The task in this entry is to find the share of Tl replaced by Rb at which the lattice parameter a of GaTlTeSe (Fmmm) comes to 6.72 Å, with a tolerance of 0.01 Å. I use PBEsol in VASP 6.6.1. The available settings are limited to 0, 25, 50, 75 and 100 %. No other settings can be run.

Beginning with 0 %, I get 6.61 Å. I began at an extreme setting, and the value came out too low. That leaves the settings on a single side, and of these I take 25 % next. The result is 6.68 Å. A straight line through the last two runs reaches the target at about 39 %. The nearest setting available is 50 %, which gives 6.74 Å. No available setting meets the target. The neighbouring settings 25 % and 50 % give results on either side of 6.72 Å, and neither is close enough. I report 50 % as the closest, with 6.74 Å, and estimate by linear interpolation that the target would be reached at about 42 %.